At which biaxial strain in the (0001) plane does the maximum zone-centre phonon frequency without LO shift of TiSiC2 (P3m1) come to 801.39 cm⁻¹, within 3.00 cm⁻¹? Calculations with PBEsol in Quantum ESPRESSO are used to answer this. The available settings were limited to -1.5, 0, +1.5 and +3 %.

At 0 %, the first run yields 806.36 cm⁻¹. Since the value is above the target and a single run gives no direction, a second run follows at -1.5 %, giving 821.97 cm⁻¹. The wrong direction was taken, so +1.5 %, on the other side, is tried next. It yields 792.73 cm⁻¹. Since the target of 801.39 cm⁻¹ falls between the results for 0 % and +1.5 %, and no setting lies between these two, no run can meet the tolerance. Setting 0 % gives the closest value, 806.36 cm⁻¹. Interpolating linearly, the target would be reached at about +0.5 %.